Find the thickness of a film with (11-20) faces for which the mean nearest-neighbour distance of CsInO2 (P6_3/mmc) equals 2.2648 Å, within 0.0030 Å. The calculations use PBEsol and run in VASP. A calculation is possible at 3.4, 5.1, 6.8 and 8.5 Å, but at no other setting.

First, a run at 8.5 Å. This gives 2.3106 Å.

The first run used a setting at one end of the range, and its value is too high. Only settings on one side remain. The next run uses 5.1 Å. It gives 2.2665 Å.

That is within the tolerance, and no further run is needed.